The search covers 11 crystals that contain arsenic. The goal is a longitudinal speed of sound of 4.3 km/s, within 0.1 km/s. Each candidate is calculated in turn with GFN1-xTB in tblite 0.8.0.

The candidates and their known mean atomic mass are as follows:

| candidate | structure | mean atomic mass (u) |
|---|---|---|
| B5SbAs2P2 | Imm2 | 38.8 |
| Ga4SbAsP2 | Amm2 | 67.2 |
| Al3GaAs3P | R3m | 50.8 |
| Ga4In2As3P3 | Cm | 68.9 |
| Ga5InAs3P3 | Cm | 65.1 |
| AlIn5As2P4 | P3m1 | 72.9 |
| AlGa2AsP2 | C222_1 | 50.5 |
| Al7SbAs2P4 | Cm | 41.7 |
| AlGa4InAs6 | P3m1 | 72.5 |
| In4AsP3 | P-43m | 78.4 |
| AlGa3In2As3P3 | Cm | 65.3 |

Earlier results for crystals that contain arsenic show that a higher mean atomic mass mostly goes with a lower longitudinal speed of sound. This guides the choice among the candidates. First comes AlGa2AsP2, with a longitudinal speed of sound of 5.4 km/s. The result is above the target, so a crystal with a higher mean atomic mass comes next. This is Ga5InAs3P3, with 65.1 u. Its result is 4.9 km/s. Since this exceeds the target, the search moves to a higher mean atomic mass. AlIn5As2P4 has 72.9 u and gives 4.5 km/s. A straight line through the last two results puts the target at a mean atomic mass of about 76.8 u. Of the candidates left, In4AsP3 is closest, at 78.4 u. It gives 4.4 km/s. This is the crystal that was sought. The search ends.